The aim is to find the share of Cs replaced by K at which the lattice parameter c of Cs2Se3 (Cmc2_1) reaches 8.2167 Å, to within 0.0400 Å. Calculations with PBE in VASP 6.6.1 are used for this. The available settings are limited to 0, 25, 50, 75 and 100 %.

The search starts at 25 %, which gives 8.3022 Å. Too high, but a single run cannot show which way to go. A second run at 50 % gives 8.1912 Å. This is within the tolerance, so the search ends.